## Screening crystals of space group I-42m by minimum direct gap

Our target is a minimum direct gap of 2.13 eV, within 0.10 eV, among 13 crystals of space group I-42m. The minimum direct gap is calculated one crystal at a time with PBEsol in VASP 6.6.1.

Earlier calculations give us the formation energy of every candidate, listed below.

<table>
<tr><th>candidate</th><th>formation energy (eV/atom)</th></tr>
<tr><td>Zr2HfSiO8</td><td>-3.40</td></tr>
<tr><td>KLaSn2O6</td><td>-2.21</td></tr>
<tr><td>CsLaSn2O6</td><td>-2.09</td></tr>
<tr><td>NaCu2SbS4</td><td>-0.40</td></tr>
<tr><td>MgAl2Se4</td><td>-0.93</td></tr>
<tr><td>AlGaCu2S4</td><td>-0.72</td></tr>
<tr><td>La2ZrPbO6</td><td>-2.59</td></tr>
<tr><td>Zr3HfO8</td><td>-3.57</td></tr>
<tr><td>RbLaSn2O6</td><td>-2.17</td></tr>
<tr><td>ScHf2AgO6</td><td>-2.91</td></tr>
<tr><td>Rb2KTaO8</td><td>-1.51</td></tr>
<tr><td>SrCaZr2O6</td><td>-3.38</td></tr>
<tr><td>Cs2GaInSe4</td><td>-0.90</td></tr>
</table>

Earlier results give a guide for crystals of space group I-42m: when the formation energy is higher, the minimum direct gap is mostly smaller.

Starting with Cs2GaInSe4, we get 1.86 eV.

Since the result is below the target, we pick MgAl2Se4, with a lower formation energy of -0.93 eV/atom. Result: 2.08 eV.

This crystal meets the target, and we stop after two runs.